### Search over share of Se replaced by I for a chosen lattice parameter a of BeSe (zinc blende)

For BeSe (zinc blende) we search for the share of Se replaced by I that gives a lattice parameter a of 5.1736 Å within 0.0040 Å. Each run is an HSE06 calculation in VASP. Calculations can be done at 0, 3.7, 6.25 and 12.5 %, and at no other setting.

The first run, at 0 %, gives 5.1433 Å. The first run sat at one end of the available range and came out too low, so only settings on one side remain. The next run uses 6.25 % and gives 5.1749 Å. That meets the target of 5.1736 Å within the tolerance, so no further runs are needed.